**Controlling the volume per atom of Ta2Co9Mo (R-3m) with the strain along [0001] under uniaxial stress**

We want to find the strain along [0001] under uniaxial stress at which the volume per atom of Ta2Co9Mo (R-3m) reaches 11.31 Å³, within 0.01 Å³. To answer this, we run PBEsol calculations in VASP 6.6.1. Keep in mind that runs are possible at -1.6, -0.8, 0, +0.8 and +1.6 % and at no other settings.

We begin at 0 %, which gives 11.36 Å³. We know that stretching a crystal usually gives it more volume. With the current value too high, this points to -0.8 % as the next setting, and the run there gives 11.31 Å³. With this, the target of 11.31 Å³ is met within the tolerance, and we stop.